Calculations with PET-OMat-S in UPET were performed for one candidate at a time, to identify which of 12 crystals that contain boron has a shear modulus of 36.46 GPa within 6.00 GPa.

For each candidate, the formation energy is available from earlier calculations and is given in the following table.

```
candidate             formation energy (eV/atom)
AlIn2BAs4 (P3m1)                           0.013
CaTiB4C4 (P4/m)                           -0.240
TiCrMo2B4 (Amm2)                          -0.633
B3SbAsP (Imm2)                             0.083
Hf3Nb3B4 (Amm2)                           -0.548
ZrHf2B2C (P3m1)                           -0.597
TaB2 (P6/mmm)                             -0.643
AlIn4B3Sb4As4 (Imm2)                       0.190
Al3GaB2Sb6 (P31m)                          0.143
MnFe2NiB2 (Fmm2)                          -0.286
MnFeB2 (Pmn2_1)                           -0.447
CoPdB2 (P2_1/m)                           -0.111
```

For crystals that contain boron, earlier results indicate that the shear modulus tends to be lower when the formation energy is higher. This was used to select the next candidate.

The calculation for ZrHf2B2C, taken first, yields 94.01 GPa.

To lower the result, a candidate with a higher formation energy was selected: MnFe2NiB2, with -0.286 eV/atom. It gives 121.21 GPa.

MnFe2NiB2 moved the result away from the target. The formation energy thus does not fully govern the outcome, and the search was continued. Since the value exceeds the target, AlIn4B3Sb4As4 was taken next because of its higher formation energy of 0.190 eV/atom. The result is 21.22 GPa.

Linear estimate: a formation energy of about 0.117 eV/atom. Nearest remaining candidate: Al3GaB2Sb6, with 0.143 eV/atom. Result: 32.77 GPa.

This crystal meets the criterion, and the search stops here.